The question was which of 12 crystals of space group Pm that contain fluorine has a density of 5.402 g/cm³, within 0.200 g/cm³. The density had to be calculated with PET-MAD-S 1.6 in UPET 0.3.1 for one candidate at a time. For all candidates the mean atomic mass was already available, as follows:

```
candidate,mean atomic mass (u)
RbK3Cl2F2,39.0
Ba4ClF7,59.8
Na8Tl2Br2Cl7F,51.0
Ca4ClF7,27.4
LaLuY2N3F3,59.1
La2Y2N3F3,55.5
MgPdPt2N3F3,62.0
MgPt3N3F3,70.9
Rb3KCl2F2,50.5
Lu2Y2N3F3,62.7
La4HN3F2,63.7
Ca4Cl5F3,32.9
```

The search was guided by a trend seen in earlier results for crystals of space group Pm that contain fluorine, namely that a higher mean atomic mass mostly comes with a higher density. The first candidate was Ca4ClF7, for which the density came out as 2.973 g/cm³. The result being too low, the next candidate was RbK3Cl2F2, which has a higher mean atomic mass (39.0 u). It gave 2.320 g/cm³. The result for RbK3Cl2F2 moved away from the target, against the rule of thumb, so the mean atomic mass is evidently not all that counts. I continued the search nonetheless. To bring the value up, the next crystal needed a higher mean atomic mass. I took LaLuY2N3F3, with 59.1 u, and the result was 6.315 g/cm³. A linear estimate from the last two results gives a mean atomic mass of about 54.5 u. The closest remaining candidate is La2Y2N3F3, with 55.5 u, which gave 5.454 g/cm³. This crystal is therefore the one sought, found after four runs.